For MgCd4HgSe6 (Cm), I searched for the share of Se replaced by S that gives a density of 4.88 g/cm³ within 0.04 g/cm³, using calculations with PBEsol in VASP 6.6.1. My calculations are limited to the settings 0, 33.3, 50, 83.3 and 100 %.

I started at 50 % and got 5.32 g/cm³.

With the value too high and only one point so far, I needed a second run to see the trend. At 100 % I got 4.89 g/cm³. Because this result is within the tolerance of the target, I did not need any further runs.